Selection by band gap among crystals that contain fluorine

The task is to find which of 9 crystals that contain fluorine has a band gap of 3.56 eV, within 0.20 eV. The band gap is calculated for one candidate at a time with PBEsol+SOC in the unnamed code. For all candidates, the mean atomic mass is available in advance. The values are as follows.

| candidate | mean atomic mass (u) |
|---|---|
| TlF (Pbcm) | 111.7 |
| CdF2 (fluorite) | 50.1 |
| BaBrF (P4/nmm) | 78.7 |
| BaFI (P4/nmm) | 94.4 |
| SrF2 (fluorite) | 41.9 |
| BaLiF3 (cubic perovskite) | 40.3 |
| CsCaF3 (cubic perovskite) | 46.0 |
| TlCdF3 (cubic perovskite) | 74.8 |
| HgF2 (fluorite) | 79.5 |

The choice is guided by a trend seen in earlier results for crystals that contain fluorine: where the mean atomic mass is higher, the band gap is mostly smaller. For BaBrF, the first candidate, the calculation gave 4.54 eV. The result exceeds the target. The next candidate is therefore BaFI, whose mean atomic mass is higher at 94.4 u. Its result was 3.50 eV. The result matches the target of 3.56 eV, so this is the crystal that was looked for. The search took two runs.